# Search over share of S replaced by Se for a set volume per atom of MoS2 (R3m)

MoS2 (R3m): which share of S replaced by Se gives a volume per atom of 19.400 Å³, to within 0.060 Å³? Calculations with LDA in SIESTA should answer this. Calculations are limited to the settings 0, 25, 50, 87.5 and 100 %.

First run at 0 %: 16.762 Å³. A value below the target at the end of the range leaves only one direction open. The run with 25 % comes next and gives 17.587 Å³.

From a linear estimate the target lies at about 80 %. The run at 87.5 %, as near as is available, gives 19.262 Å³. The change was in the right direction but too small. Continued to 100 %, which gives 19.564 Å³. No setting meets the tolerance. 87.5 % and 100 % are neighbours and the target of 19.400 Å³ lies between their results, but neither is close enough. Closest is 87.5 %, at 19.262 Å³. A straight line between the two reaches the target at about 93 %.